### Finding the pressure that gives NiPtSi (half-Heusler) a chosen lattice parameter a

Calculations with LDA in SIESTA determine the pressure that brings the lattice parameter a of NiPtSi (half-Heusler) to 5.496 Å within 0.004 Å. Calculations can be run at 0, 2.5, 5 and 10 GPa and at no other settings.

At 0 GPa the value is 5.517 Å.

It is known that pressure usually shortens the lattice parameters. With the value too high, this favours 2.5 GPa, which gives 5.496 Å.

That matches 5.496 Å within tolerance, and the search stops here, after two runs.